The target is a work function of 4.949 eV for FeBi2Se4 (single layer), with a tolerance of 0.020 eV. The setting varied is biaxial strain in its plane. Each run is a WC calculation in Quantum ESPRESSO 7.5. All calculations start from structures that had been relaxed with LDA. No setting other than 0, +1.5, +3 and +6 % is open for a run.

Starting at +1.5 % gives a value of 4.872 eV. The result is too low. With only one point, the direction is unknown. A second run at +3 % gives 4.953 eV. The result meets the target within the tolerance. No further runs are needed.